## Finding a crystal with a wanted defect formation energy among silicon vacancies in crystals that contain germanium

Here we look for a crystal with a defect formation energy of 3.409 eV, within 0.070 eV, among 11 silicon vacancies in crystals that contain germanium. One candidate at a time is calculated with PBEsol using GPAW 26.7.0. Earlier calculations give the outward shift of the neighbours of each candidate, listed in the table below.

| candidate | crystal structure | defect | mean outward shift of neighbours (Å) |
|---|---|---|---|
| Si5Ge2 | Cm | Si vacancy (site 4 of 10), cell of 27 atoms | -0.31 |
| Si4Ge5Sn | R3m | Si vacancy (site 2 of 4), cell of 29 atoms | -0.29 |
| Si4GeSnC4 | P3m1 | Si vacancy (site 3 of 4), cell of 29 atoms | 0.38 |
| Si6Ge3C | Cm | Si vacancy (site 5 of 6), cell of 29 atoms | -0.34 |
| Si2GeN4 | Cc | Si vacancy (site 1 of 2), cell of 27 atoms | 0.08 |
| Si3Ge | R3m | Si vacancy (next to 1 Ge and 3 Si), cell of 27 atoms | -0.25 |
| Mo2SiGe3 | Pmc2_1 | Si vacancy, cell of 23 atoms | -0.05 |
| Nb2Mo2Si5Ge3 | Amm2 | Si vacancy (next to 1 Ge, 3 Mo, 2 Nb and 4 Si), cell of 35 atoms | 0.01 |
| Si13Ge3 | Cm | Si vacancy (site 12 of 13), cell of 31 atoms | -0.21 |
| Si3Ge2 | Cm | Si vacancy (site 3 of 6), cell of 29 atoms | -0.36 |
| SiGe4 | C2/m | Si vacancy, cell of 29 atoms | -0.36 |

Earlier results for silicon vacancies in crystals that contain germanium show that those with a larger outward shift of the neighbours mostly have a higher defect formation energy. We can use this to guide the choice. Starting with the Si vacancy in SiGe4, the calculation yields 2.678 eV. Because the result is too low, we choose the Si vacancy in Si4Ge5Sn, whose outward shift of the neighbours of -0.29 Å is larger. Its result is 2.478 eV. The result for the Si vacancy in Si4Ge5Sn moved away from the target, against the rule of thumb. So outward shift of the neighbours is not all that counts, and the search continues. Because the result is too low, we choose the Si vacancy in Si13Ge3, whose outward shift of the neighbours of -0.21 Å is larger. Its result is 2.953 eV. From the last two results, a linear estimate points to an outward shift of the neighbours of roughly -0.13 Å. We try the Si vacancy in Mo2SiGe3, whose outward shift of the neighbours of -0.05 Å is nearest, and obtain 3.120 eV. This is too low, so a crystal with a larger outward shift of the neighbours is taken next: the Si vacancy in Nb2Mo2Si5Ge3, with 0.01 Å. It gives 3.381 eV. This crystal matches the target, which ends the search after five runs.